Calculations with PBE in Quantum ESPRESSO 7.5 are used to identify which of 14 films that contain nitrogen reaches an ionisation energy of 3.788 eV, within 0.090 eV, by taking the candidates one at a time. Before the search begins, it helps to recall the band gap of each candidate, which earlier calculations have already provided. These values are given in the following table.

```
candidate	crystal structure	film	band gap (eV)
GeSnN2(010)	Ima2	11.7 Å	0.7
ScAl2Ga3N6(10-10)	P31m	9.8 Å	2.2
YScInN3(11-20)	P3m1	8.4 Å	0.8
Sc4InN5(100)	I4/m	3.6 Å	0.9
B3P2N(110)	–	10 Å, N at the surface	0.7
ScN(110)	rock salt	9.6 Å	0.5
CaZrPN(11-20)	R3m	7.1 Å	0.8
Sc2GaN3(010)	Immm	4.5 Å	1.4
ScAl3N4(010)	Cm	4.8 Å	1.9
La2YSc3In3N9(010)	–	7 Å, La at the surface	1.2
MgSiN2(110)	I-42d	6.5 Å	2.3
LuN(001)	rock salt	4.7 Å	0.8
Al4N3F3(100)	C2	12.3 Å	1.5
Ba3BiN(10-10)	P6_3/mmc	13.5 Å	0.5
```

In earlier results for films that contain nitrogen, a larger band gap has mostly been accompanied by a higher ionisation energy. We use this trend to decide which of the candidates to examine.

The first candidate is ScN(110), and its ionisation energy comes out as 3.413 eV. Since the value lies below the target, we turn to a crystal with a larger band gap, namely CaZrPN(11-20) with 0.8 eV, and obtain 3.800 eV. This is within the tolerance around the target of 3.788 eV, so the crystal sought has been found.